Among 14 films with (0001) faces, one with a surface energy of 0.86 J/m², within 0.06 J/m², is sought. Calculations use CHGNet 0.3.0 in the chgnet package, for one candidate at a time.

Earlier calculations give the mean nearest-neighbour distance of each candidate. The table lists these values.

| candidate | crystal structure | film | mean nearest-neighbour distance (Å) |
|---|---|---|---|
| Fe3Mo(0001) | P6_3/mmc | 6.1 Å | 2.4977 |
| Sb(0001) | R-3m | 11.0 Å | 2.9022 |
| Fe3Co2(0001) | R-3m | 8.2 Å | 2.3739 |
| Ti2O3(0001) | R-3c | 4.6 Å | 1.8781 |
| Fe2O3(0001) | R-3c | 8.8 Å | 1.9397 |
| Cs(0001) | hcp | 13.2 Å | 5.5031 |
| CrSi2(0001) | P6_222 | 6.3 Å | 2.4323 |
| VSi2(0001) | P6_422 | 12.6 Å | 2.4797 |
| TaGe2(0001) | P6_222 | 11.4 Å | 2.6733 |
| Al(0001) | P6_3/mmc | 11.6 Å | 2.8378 |
| La(0001) | P6_3/mmc | 15.2 Å | 3.6783 |
| Tl(0001) | hcp | 5.6 Å | 3.3906 |
| Si3N4(0001) | P6_3/m | 7.3 Å | 1.6922 |
| Mn3Ir(0001) | P6_3/mmc | 4.0 Å | 2.3317 |

For films with (0001) faces, a larger mean nearest-neighbour distance mostly goes with a lower surface energy. The search uses this trend to pick candidates. For La(0001), the first candidate, the surface energy is 0.45 J/m². Since the result is too low, Sb(0001) comes next. Its mean nearest-neighbour distance of 2.9022 Å is smaller. The calculation gives 0.17 J/m². The result for Sb(0001) moved away from the target. This goes against the rule of thumb. So the mean nearest-neighbour distance is not all that counts. The search goes on. Since the result is too low, Ti2O3(0001) comes next. Its mean nearest-neighbour distance of 1.8781 Å is smaller. The calculation gives 0.81 J/m². This is the crystal that was looked for. The search took three runs.